This part of the work searches over biaxial strain in the (001) plane for MgO2 (Pa-3) until its mean nearest-neighbour distance matches 1.6957 Å to within 0.0020 Å, using optB88-vdW calculations in VASP. Runs are only possible at -4.5, -3, -1.5 and 0 %.

First up is the run at 0 %, which gives 1.7075 Å. So far the result is too high. Since stretching a crystal usually moves its atoms apart, we moved to -1.5 % next, and that gave 1.6956 Å. This meets the target of 1.6957 Å within the tolerance, and the search is finished.